**Choosing the biaxial strain in the (0001) plane for In4SeSO4 (P-6m2) to reach a set in-plane stress**

Which biaxial strain in the (0001) plane gives In4SeSO4 (P-6m2) an in-plane stress of -1.975 GPa, within 0.200 GPa? To find out, we ran PBEsol calculations in Quantum ESPRESSO at several settings. The available settings for this search are -1, -0.5, +0.5 and +1 %, so the answer has to be taken from these alone.

The initial setting is +0.5 %, and it gives 0.958 GPa. With the value too high, the choice of the next setting follows from the fact that more stretching needs more tensile stress. Accordingly, -1 % is tried next, and it yields -2.019 GPa. This is within the tolerance, and the search ends with two runs in total.